Reaching a set density in MgScGaSnN4 (Pm) by varying the biaxial strain in the (100) plane

Which biaxial strain in the (100) plane puts the density of MgScGaSnN4 (Pm) at 4.59 g/cm³, within 0.01 g/cm³? Calculations with PBE in VASP 6.6.1 settle it. Runs are only available at 0, +1.2, +2.4 and +3.6 %.

Starting at +1.2 %: 4.67 g/cm³. Since stretching a crystal usually lowers its density and the value so far is too high, +3.6 % is the next setting to try. It gives 4.58 g/cm³. That is close enough, so the search stops after two runs. Between the runs, exactly 4.59 g/cm³ corresponds to about +3.33 % by interpolation.